Band gap across crystals of space group R3m

Among 10 crystals of space group R3m, I searched for one with a band gap of 1.5 eV, within 0.1 eV. The calculations used PBE0 in VASP, one candidate per run. I took structures that had already been relaxed with PBE+D3(BJ). Below is the mean atomic mass of each candidate, known before the search.

| candidate | mean atomic mass (u) |
|---|---|
| TaBiC2 | 103 |
| Mg2PBr | 40 |
| Mg2AsBr | 51 |
| Mg2SbBr | 63 |
| BiSbTe2Se | 133 |
| In2TeSe | 109 |
| ScSbTeSe2 | 90 |
| InSb3Te3Se3 | 110 |
| Bi3SbSe6 | 122 |
| MoS2 | 53 |

For crystals of space group R3m, earlier results link the two properties in opposite directions. Those with a higher mean atomic mass mostly have a smaller band gap. I picked candidates on that basis.

1. The first candidate is BiSbTe2Se. Its band gap comes out as 0.9 eV.
2. This falls short. ScSbTeSe2 has a lower mean atomic mass, 90 u, so I tried it next. It gives 1.3 eV.
3. From the last two runs, a linear estimate gives a mean atomic mass of roughly 68 u. Mg2SbBr has 63 u, the nearest of those left. The result is 1.0 eV.
4. With Mg2SbBr, the rule of thumb failed. Other factors besides mean atomic mass matter here. Since the value is too low, the next candidate has a lower mean atomic mass: Mg2PBr with 40 u, giving 1.9 eV.
5. A straight line through the last two results puts the target at a mean atomic mass of about 50 u. Mg2AsBr comes nearest among those left, at 51 u. It gives 1.5 eV.

This is the one. The search among the crystals stops here.